For LuAuSi (P-6m2), which strain along [0001] under uniaxial stress gives a volume per atom of 19.37 Å³, within 0.01 Å³? Each run is a PET-OMat-S calculation in UPET 0.3.1. Only the following settings are available: 0, +0.75, +1.5 and +2.25 %.

First run: 0 %, giving 19.21 Å³. Because stretching a crystal usually gives it more volume and the current value is too low, the next setting to try is +1.5 %. This yields 19.37 Å³. This meets the target: +1.5 %, with 19.37 Å³. It took two runs.